The question is which strain along [1-100] under uniaxial stress brings the minimum direct gap of In4Se3S (P3m1) to 0.34 eV, within 0.01 eV. Calculations with PBE+D3(BJ) in VASP answer it. The set of possible settings is limited to -1, -0.5, 0, +0.5 and +1 %.

Run one is at -0.5 %. It gives 0.40 eV. The value is too high, and one run gives no direction. So the next run is at 0 %. It gives 0.37 eV. A straight line through the last two results points to roughly +0.50 %. The next run uses +0.5 %, the nearest setting. It yields 0.34 eV. The target is met at +0.5 %, with 0.34 eV. In total, three runs were needed.

The table lists every run described above, in the order made.

| strain (%) | minimum direct gap (eV) |
|---|---|
| -0.5 | 0.40 |
| 0 | 0.37 |
| 0.5 | 0.34 |